A search among crystals that contain selenium for a given density

Which of 13 crystals that contain selenium reaches a density of 6.9 g/cm³, within 0.1 g/cm³? Each candidate is calculated in turn with MS-B86bl in VASP.

The mean atomic mass of each candidate is already known and is listed below.

| candidate | structure | mean atomic mass (u) |
|---|---|---|
| AlSe | rock salt | 53.0 |
| Li2InSbSe4 | I-4m2 | 70.8 |
| SnPbTeSe | Pc | 133.1 |
| BaSe | CsCl type | 108.2 |
| Mg3Te2Se | Immm | 67.8 |
| Ga2Cu2SeS3 | C2 | 55.2 |
| CaSe | CsCl type | 59.5 |
| MgSe | rock salt | 51.6 |
| LiSbSe2 | I4_1/amd | 71.7 |
| Sr3SeS2 | P-3m1 | 67.7 |
| CdSe | rock salt | 95.7 |
| AlInSe2 | Pmmn | 74.9 |
| Ca3SeS2 | P-3m1 | 43.9 |

In crystals that contain selenium, as earlier results show, the density mostly rises with the mean atomic mass, being higher where the mean atomic mass is higher, and the choice follows this. The first candidate is Ca3SeS2, with a density of 2.9 g/cm³. The result is too low, which points to a higher mean atomic mass. The next candidate is therefore SnPbTeSe, with a mean atomic mass of 133.1 u, and it gives 6.8 g/cm³. The result meets the target of 6.9 g/cm³ within the tolerance, so this is the crystal sought.